The aim here is to find the pressure at which the effective electron mass of SnSiO4 (P2_1) reaches 0.441 mₑ, within 0.020 mₑ. The calculations use RPBE+D3 in GPAW 26.7.0. Before these calculations, the structures were relaxed with a different method, PBE. Calculations were possible only at 0, 1.5, 3, 4.5 and 6 GPa.

Our first run is at 6 GPa, and it comes out at 0.404 mₑ. With the first run at an extreme setting and its value too low, every remaining setting lies on one side of it. Of these, we take 3 GPa next, and it gives 0.529 mₑ. From the last two runs, a linear estimate gives about 5.1 GPa. We take the nearest available setting, 4.5 GPa, and obtain 0.495 mₑ. The settings 4.5 GPa and 6 GPa are neighbours, and the target of 0.441 mₑ lies between their results, yet neither result falls within the tolerance. The closer of the two is 6 GPa, with 0.404 mₑ. A straight line between the two results reaches 0.441 mₑ at about 5.4 GPa.